At what strain along [100] under uniaxial stress does MnCuO2 (P-1) reach a uniaxial stress of 1.7 GPa, to within 0.2 GPa? Calculations with PBEsol in VASP can settle this. The settings available are -1, -0.5, +0.5 and +1 %. No other values can be run.

A first calculation at −0.5 % comes out at −0.9 GPa. At this point the result is too low. The physics helps here: more stretching needs more tensile stress. So +0.5 % is the sensible next step, and it returns 0.9 GPa. A linear estimate from the last two runs says about +0.94 %. So the next run is at +1 %, the nearest available, giving 1.8 GPa. That is within the tolerance, so the search stops here.